This page records a search for the strain along [100] under uniaxial stress that brings the mean nearest-neighbour distance of ZrTi4N5 (I4/m) to 2.033 Å (tolerance 0.003 Å), using GFN1-xTB as implemented in tblite 0.8.0. Runs can be carried out at -4.5, -3, -1.5 and 0 % and at no other settings.

Starting at 0 %, the calculation returns 2.043 Å. The result up to this point is too high. Given that stretching a crystal usually moves its atoms apart, the setting -3 % is taken next, and it gives 2.010 Å. A straight line through the last two runs reaches the target at about -0.9 %. The nearest available setting, -1.5 %, gives 2.034 Å. This agrees with the target of 2.033 Å within the tolerance, and the search ends after three runs.